### Search over biaxial strain in the (111) plane for a chosen density of LaNi2 (cubic Laves)

This section looks for the biaxial strain in the (111) plane that gives LaNi2 (cubic Laves) a density of 8.482 g/cm³, within 0.006 g/cm³. All runs use MACE-MPA-0 in MACE. Calculations are available only at 0, +0.5, +1 and +1.5 %.

A first calculation at 0 % yields 8.566 g/cm³. A result that is too high calls for a change of setting. The change is chosen because stretching a crystal usually lowers its density. +0.5 % is taken next. It yields 8.525 g/cm³. By a straight line through the last two results, the target lies at about +1.02 %. Of the available settings, +1 % is nearest. It yields 8.484 g/cm³. This value is close enough to the target. The search is complete.